Problem: among 16 point defects in crystals that contain arsenic, find one with a change in volume per atom within 0.200 % of 1.567 %. Method: r2SCAN, in VASP 6.6.1, calculating one candidate after another. For each candidate, the distance to the site's neighbours is available from earlier calculations, as listed here.

| candidate | crystal structure | defect | mean distance to neighbours (Å) |
|---|---|---|---|
| AlGa3Sb2As2 | Pmm2 | 25% Ge | 2.4726 |
| PdAs2 | Pa-3 | P-doped, cell of 24 atoms | 2.4235 |
| MgZnSi2As4 | I-4 | 25% Ga | 2.4361 |
| AlIn2AsP2 | P3m1 | Te-doped, cell of 24 atoms | 2.8393 |
| GaIn4As5 | R3m | Sn-doped, cell of 30 atoms | 2.6503 |
| TaWAs2 | Pmm2 | 25% Nb | 2.5988 |
| NiAsSe | P2_13 | Ge-doped, cell of 24 atoms | 2.4386 |
| AlIn3As2P2 | Pmm2 | Si-doped, cell of 32 atoms | 2.5518 |
| SrAgAs | P6_3/mmc | 25% Cd | 2.6547 |
| In4As3P | P-42m | S-doped, +1.6% biaxial strain in the (001) plane, cell of 32 atoms | 2.6984 |
| AlIn5As4P2 | Pm | Te-doped, cell of 24 atoms | 2.8611 |
| Al3Ga2As5 | R3m | In-doped, cell of 30 atoms | 2.6047 |
| Al3Ga4As7 | R3m | P-doped, cell of 42 atoms | 2.3865 |
| TaNb3As2P2 | Pmm2 | 25% S | 2.5499 |
| BaZnAsF | P4/nmm | 25% Te | 2.8182 |
| Tl2SnAs2S6 | P-3 | Pb-doped, cell of 33 atoms | 2.6569 |

Earlier calculations on point defects in crystals that contain arsenic show that the change in volume per atom mostly increases with the distance to the site's neighbours. This rule, which we apply only to point defects in crystals that contain arsenic, guides the choice.

Our first choice is SrAgAs with 25% Cd, which gives 2.529 %. This is too high, so we turn to a crystal with a smaller distance to the site's neighbours: Si-doped AlIn3As2P2, with 2.5518 Å. It gives 0.472 %. A straight line through the last two results puts the target at a distance to the site's neighbours of about 2.6066 Å. Of the remaining crystals, In-doped Al3Ga2As5 comes nearest (2.6047 Å), and it gives 1.491 %. This crystal meets the requirement, and we stop here after three runs.